Which of the 14 crystals of three elements has a minimum direct gap of 1.5 eV, within 0.1 eV? We calculate the minimum direct gap of one candidate after another with v2-sregTM in VASP. The crystal structures had been relaxed beforehand with a different method, r2SCAN.

Each candidate's mean atomic mass is known already. These values are listed below.

```
candidate	structure	mean atomic mass (u)
TiPdGe	half-Heusler	75.6
Ca2SiO4	I4/mmm	24.6
LiInO2	R-3m	38.4
Ga3AlAs4	P-43m	67.0
Nb2MoO8	Cmm2	37.3
AlGa3Sb4	P-43m	90.4
Mg6CdO7	I4/mmm	26.4
ZrPdGe	half-Heusler	90.1
Mg2TeSe	P3m1	63.8
GaBP2	P3m1	35.6
HfPdGe	half-Heusler	119.2
Ti2N2O	I4/mmm	27.9
AlGaO3	R3c	28.9
Ta2MoO8	Cmm2	53.3
```

For crystals of three elements, earlier results indicate that the mean atomic mass and the minimum direct gap mostly move in opposite directions, with a higher mean atomic mass going with a smaller minimum direct gap. We let this guide the search.

1. The search starts with LiInO2, for which the result is 2.8 eV.
2. That is too high, so the next candidate should have a higher mean atomic mass: Mg2TeSe, with 63.8 u, which gives 2.2 eV.
3. Drawing a straight line through the last two results, we expect the target near a mean atomic mass of 93.4 u. The closest remaining candidate is AlGa3Sb4 (90.4 u), which yields 0.6 eV.
4. The linear estimate from the last two results is a mean atomic mass of roughly 75.4 u. Among those left, TiPdGe, at 75.6 u, is nearest, and its calculation gives 1.5 eV.

This is the crystal we were looking for, so the search ends here after four runs.